Among 12 films with (10-10) faces, we want one with an ionisation energy of 10.26 eV, accepting a deviation of up to 0.10 eV. The candidates are run one by one with HSE06 in the unnamed code. The crystal structures were relaxed beforehand with PBEsol, a different method from the one used for these values. For each candidate, the band gap is known from previous calculations, as listed below.

```
candidate,crystal structure,film,band gap (eV)
ScGaN2(10-10),R-3m,5.4 Å,1.8
In6PN5(10-10),P31m,16.4 Å,1.0
SiC(10-10),wurtzite,"16.0 Å, H-capped",3.4
Al2Ga3InSb6(10-10),P31m,6.6 Å,1.0
Al4As3N(10-10),–,"14 Å, N at the surface",1.6
ZnSnF6(10-10),R-3,6.0 Å,4.7
Al4SbAs3(10-10),–,"14 Å, Sb at the surface",1.2
Sr3P2(10-10),P-3m1,13.2 Å,0.4
CdO(10-10),wurtzite,15.7 Å,1.2
Sc2InN3(10-10),P-3m1,14.0 Å,0.8
Al4As3P(10-10),–,"14 Å, P at the surface",2.2
ScInN2(10-10),R-3m,3.8 Å,1.2
```

A useful guide comes from earlier results for films with (10-10) faces: where the band gap is larger, the ionisation energy is mostly higher as well. We started with ScInN2(10-10), which gives 4.82 eV. This falls short of the target. A candidate with a larger band gap is needed, and ZnSnF6(10-10), with a band gap of 4.7 eV, gives 10.22 eV. This crystal meets the target within the tolerance, so no further candidates were needed after two runs.